Finding the biaxial strain in the (110) plane at which Sc3AlInN5 (I4mm) reaches a target density

At what biaxial strain in the (110) plane is the density of Sc3AlInN5 (I4mm) 5.040 g/cm³, to within 0.010 g/cm³? We find out with PET-MAD-S 1.6+D3(BJ) calculations in UPET 0.3.1. Runs are possible only at 0, +1, +2 and +3 %.

The first run, at 0 %, gives 5.261 g/cm³. With the value too high, the search turns to +2 %, because stretching a crystal usually lowers its density. The run gives 5.115 g/cm³. A straight line through the last two runs reaches the target near +3.0 %. The nearest available setting is +3 %, which gives 5.042 g/cm³. The value falls within the tolerance. No further run is needed.